Which of 11 crystals of space group R3 that contain selenium has a lattice parameter a of 6.5793 Å, within 0.0300 Å? We calculated the lattice parameter a with rVV10 in the unnamed code, one candidate at a time.

The table gives the mean atomic mass, known beforehand for all candidates.

```
candidate   mean atomic mass (u)
Mn2SbPSe6                  73.64
Mo3Te5Se                  111.65
Ti3SeS5                    42.54
GaAsP2Se6                  68.04
Mg2AsPSe6                  62.83
Sn3SeS5                    66.16
Nb3SeS5                    57.55
Zn2SiGeSe6                 70.53
Hf3SeS5                    86.08
Sn3Te5Se                  119.23
Pt3TeSe5                  123.08
```

We guided the choice by a trend seen in earlier results for crystals of space group R3 that contain selenium. Those with a higher mean atomic mass mostly show a larger lattice parameter a.

1. Zn2SiGeSe6 was calculated first. It gives 6.5042 Å.
2. The value is too low. The next candidate, Mn2SbPSe6, has a higher mean atomic mass of 73.64 u and gives 6.5591 Å.

This crystal meets the target of 6.5793 Å, and the search ends.